## Finding the biaxial strain in the (100) plane that gives Ca5Ga2As6 (Pbam) the wanted mean nearest-neighbour distance

This entry tracks the search for the biaxial strain in the (100) plane that brings the mean nearest-neighbour distance of Ca5Ga2As6 (Pbam) to 2.6751 Å, within 0.0020 Å, using r2SCAN calculations in VASP 6.6.1. Keep in mind that results exist only at -2.4, -1.2, 0, +1.2 and +2.4 %.

The first run, at 0 %, gives 2.6869 Å. The value so far is too high. Since stretching a crystal usually moves its atoms apart, the next setting to try is -2.4 %, which gives 2.6582 Å. Drawing a straight line through the last two results puts the target near -1.0 %. The nearest setting we can use is -1.2 %, with a result of 2.6745 Å. That result is within the tolerance, which ends the search.